## Screening crystals of space group Fd-3m for a target density

We have 10 crystals of space group Fd-3m and want one whose density is 1.9 g/cm³, give or take 0.1 g/cm³. The density is calculated with CP2K 2026.2 at the LDA level, one crystal at a time. Before we start, here is the mean atomic mass of each candidate, which is known in advance.

```
candidate  mean atomic mass (u)
In3Te4                      122
Ga3Te4                      103
AlCd                         70
Sn3N4                        59
Sb2O3                        58
MnS2                         40
TiO2                         27
SnS2                         61
CrS2                         39
GeO2                         35
```

In earlier results for crystals of space group Fd-3m, the mean atomic mass and the density mostly rise together, with a higher mean atomic mass going with a higher density. This tells us which candidate to pick.

1. Our first calculation is for Sb2O3, and it gives 6.0 g/cm³.
2. We are above the target, so we go to GeO2, whose mean atomic mass is lower at 35 u. This gives 2.9 g/cm³.
3. Using a linear estimate from the last two results, the target should lie at a mean atomic mass of about 28 u. The nearest candidate left is TiO2, at 27 u, which gives 1.9 g/cm³.

That falls within the tolerance, so the search among the crystals is complete.